**Finding the pressure that gives CsKMgSe2 (P-4m2) the wanted band gap**

The goal is to find the pressure at which the band gap for CsKMgSe2 (P-4m2) comes to 2.65 eV, within 0.03 eV. I ran HSE06@PBE calculations in GPAW at several settings. Before these calculations, the structures had been relaxed with r2SCAN, which is another method. Only 0, 1.5, 3 and 4.5 GPa are available as settings for the runs, so intermediate values can't be checked directly.

First run: 0 GPa, giving 2.39 eV.

That first value was too low, and because it came from the setting at the edge of the range, there's just one direction left to try. 1.5 GPa came next and gave 2.58 eV.

That moved the right way but not far enough, so the next run is further on, at 4.5 GPa. It gives 2.79 eV.

From the last two runs, a linear estimate gives about 2.5 GPa. The next run is at 3 GPa, the closest setting available, and it gives 2.74 eV.

No setting hits the target here. 1.5 GPa and 3 GPa are neighbours, and 2.65 eV lies between their results, but neither lands within the tolerance. The closest is 1.5 GPa, with 2.58 eV. A straight line between the two results reaches 2.65 eV at about 2.2 GPa.